At which pressure does the minimum direct gap of TiO2 (Fd-3m) reach 3.361 eV, within 0.009 eV? Calculations with PBE in SIESTA 5.4.2 answer this. The search is limited to the settings 0, 1.5, 3 and 4.5 GPa, since runs are possible there and nowhere else.

The search starts at 1.5 GPa. The result is 3.296 eV. Too low so far. To learn the direction, a second run is made at 3 GPa, giving 3.358 eV. This result is close enough to the target, so no further run is needed.